Locating a wanted band gap among crystals that contain germanium

Which of 14 crystals that contain germanium reaches a band gap of 0.41 eV, within 0.10 eV? To answer this, the band gap is calculated with PW91 in Quantum ESPRESSO 7.5, one candidate after another. The geometries were not relaxed anew here, but taken from an earlier relaxation with PBEsol. The mean atomic mass of each candidate is already known and is listed in the table below.

```
candidate           mean atomic mass (u)
Si4Ge2SnC3 (P3m1)                  41.23
Ti2Pt2SiGe (R3m)                   97.77
SiGe6Sn3 (R3m)                     82.00
SiGeO4 (Cmmm)                      27.45
Si2Ge2SnC (Imm2)                   55.36
HgGeBi2 (P3m1)                    172.79
SiGe5 (P3m1)                       65.21
Ge5C3 (P-43m)                      49.90
SiGe (zinc blende)                 50.36
Si2GeSn (P31m)                     61.88
Si2GeSn3N8 (Pm)                    42.64
GeO2 (P4_32_12)                    34.88
GeSnO4 (Cmmm)                      42.56
Pd6Si2Ge (P-62c)                   85.26
```

Earlier results for crystals that contain germanium show that those with a higher mean atomic mass mostly have a smaller band gap, and this trend guides the choice of candidates.

The first candidate is Ge5C3, and its band gap is calculated to be 0.00 eV. The result lies below the target, so the next candidate should have a lower mean atomic mass. This is GeO2, whose mean atomic mass is 34.88 u, and it yields 3.27 eV. With the value too high, the next choice is Si2GeSn3N8, which has a higher mean atomic mass of 42.64 u and gives 1.39 eV. After three runs, the search ends without a match. Taken together with the rule that guided the selection, the results so far place the wanted crystal at a mean atomic mass between 42.64 u and 49.90 u, yet none of the candidates still untried falls within that interval. The closest result obtained was that of Ge5C3, at 0.00 eV.